**Determination of the biaxial strain in the (001) plane at which TiCu2Au (P4/mmm) attains a specified density**

The aim is to find the biaxial strain in the (001) plane at which TiCu2Au (P4/mmm) has a density of 11.112 g/cm³, to within 0.007 g/cm³. Calculations were performed with PBEsol using VASP 6.6.1. Calculations are available only at the following settings: -3, -2, -1 and 0 %.

The run at 0 %, the first of the series, gives 11.000 g/cm³. As stretching a crystal usually lowers its density, and the value obtained so far was too low, the search continued with -2 %. The result was 11.114 g/cm³. The search therefore ends, having required two runs in total. By interpolation between runs, the setting for exactly 11.112 g/cm³ is about -1.96 %.